Among 9 crystals that contain arsenic, a Debye temperature of 625.65 K (tolerance 8.00 K) is sought. Each candidate is calculated in turn with LDA using CP2K 2026.2.

The volume per atom of each candidate is known from previous calculations:

| candidate | volume per atom (Å³) |
|---|---|
| Al6SbAs4P (C222) | 22.8 |
| GaAlAs2 (P3m1) | 22.3 |
| Al3SbAs2 (P3m1) | 24.3 |
| B4SbAs3 (P-43m) | 14.3 |
| Al4As3P (Amm2) | 21.7 |
| GaAs (NiAs type) | 18.5 |
| Cd2SiGeAs4 (I-4) | 23.8 |
| Ga4SbAsP2 (P-42m) | 22.2 |
| AsI3 (P-31m) | 35.6 |

For crystals that contain arsenic, previous results link a larger volume per atom to a lower Debye temperature in most cases, which informs the next choice. Run 1 is Ga4SbAsP2. Its Debye temperature is 356.70 K. To bring the value up, GaAs is taken next, with a smaller volume per atom of 18.5 Å³. It gives 232.07 K. Against expectation, GaAs moved the result away from the target. The volume per atom is a rough guide only. To bring the value up, B4SbAs3 is taken next, with a smaller volume per atom of 14.3 Å³. It gives 622.09 K. This is the crystal that was looked for, after three runs.